To find the biaxial strain in the (0001) plane at which the in-plane stress of NaSb3O9 (P6/mmm) comes to -5.667 GPa within 0.800 GPa, we ran PET-OMat-S calculations in UPET 0.3.1. The possible settings were -2, -1, +1 and +2 %, and runs were restricted to these.

The search began at -2 %. The result was -8.014 GPa.
Because more stretching needs more tensile stress and the last result was too low, the next setting followed directly: +1 %. Its run gave 3.273 GPa.
A straight line through the last two runs reached the target at about -1.4 %. The nearest available setting was -1 %, which gave -3.781 GPa.
No setting met the target. -2 % and -1 % are neighbours among the available settings and their results bracket -5.667 GPa, but neither was within the tolerance. The closest was -1 %, with -3.781 GPa. A straight line between the two results reaches the target at about -1.4 %.